For Ca3AsBr3 (Pm-3m), the share of Ca replaced by Sr required to bring the Poisson's ratio to 0.238, within 0.001, was established by a series of PBEsol calculations with Quantum ESPRESSO. The search is limited to the values 0, 33.3, 66.7 and 100 %, at which calculations can be performed.

The first calculation, performed at 66.7 %, yielded 0.242. As the result exceeded the target and one run does not indicate the direction, a second calculation was performed at 100 %, yielding 0.243.

The last step went in the wrong direction, so 0 %, on the other side, was tried next. It gave 0.234. A linear estimate from the previous two runs suggests 44 %. Accordingly, 33.3 % was chosen as the nearest available setting, yielding 0.239. The deviation from the target of 0.238 is smaller than the tolerance, and the search was stopped at this point.